The task is to find, among 13 crystals of space group C2/m, one with a maximum zone-centre phonon frequency without LO shift of 204 cm⁻¹ ± 20 cm⁻¹. Candidates are calculated one by one with SevenNet-0 in SevenNet. The volume per atom of each candidate is known from earlier calculations. The table lists it.

| candidate | volume per atom (Å³) |
|---|---|
| Ti4CN3 | 9.72 |
| InSbOF5 | 15.81 |
| TaZn2N3 | 10.48 |
| Fe3Ni4 | 11.02 |
| Al5Co2Rh3 | 12.92 |
| CaYbMg4Bi4 | 30.81 |
| CoCuAu2 | 15.21 |
| Bi4INO4 | 19.65 |
| Co3NiIr2 | 12.16 |
| Sc6GaInN8 | 11.49 |
| Li3Co2AgO6 | 9.73 |
| Al4GeO8 | 10.20 |
| NaLiSc2O4 | 11.34 |

For crystals of space group C2/m, earlier results link volume per atom and maximum zone-centre phonon frequency without LO shift. A larger volume per atom usually comes with a lower maximum zone-centre phonon frequency without LO shift. The next candidate is chosen on this basis.

NaLiSc2O4 goes first and gives 535 cm⁻¹. That is too high. The next candidate has a larger volume per atom. It is Bi4INO4, at 19.65 Å³, and it gives 476 cm⁻¹. This is above the target. A candidate with a larger volume per atom is needed, and CaYbMg4Bi4 (30.81 Å³) is chosen. It gives 219 cm⁻¹. Its value meets the target of 204 cm⁻¹. This is the crystal that was looked for.